**Finding the share of Ge replaced by Ga that gives Ni3Ge (Cu3Au type) a chosen density of states near the Fermi level**

The question: at which share of Ge replaced by Ga does the density of states near the Fermi level of Ni3Ge (Cu3Au type) reach 0.81 states/eV per atom, within 0.04 states/eV per atom? Calculations with PBEsol in the unnamed code answer it. Only the settings 0, 33.3, 66.7 and 100 % are open to us.

At 0 %, the first run yields 0.68 states/eV per atom.

The search starts at the edge of the range of settings. That first value is already too low. So every remaining candidate lies on one side. Next comes 33.3 %. The result is 0.90 states/eV per atom. No available setting meets the target of 0.81 states/eV per atom. The neighbours 0 % and 33.3 % bracket it. Both results miss by more than the tolerance. The nearer one is 33.3 %, at 0.90 states/eV per atom. Between the two, a straight line crosses the target near 20 %.